For GaN (wurtzite) we search for the shear strain between [0001] and [1-100] that gives a minimum direct gap of 1.91 eV within 0.01 eV. Each run is a PBEsol+D3 calculation in SIESTA 5.4.2. The setup allows runs at 0, +1.5, +3 and +4.5 % and at nothing in between.

Our first setting is 0 %. It gives 1.97 eV.

With the first run at an end of the range and its value too high, there is just one side left to search. Next in line is +3 %, giving 1.91 eV. Target reached: +3 % gives 1.91 eV, close enough to 1.91 eV.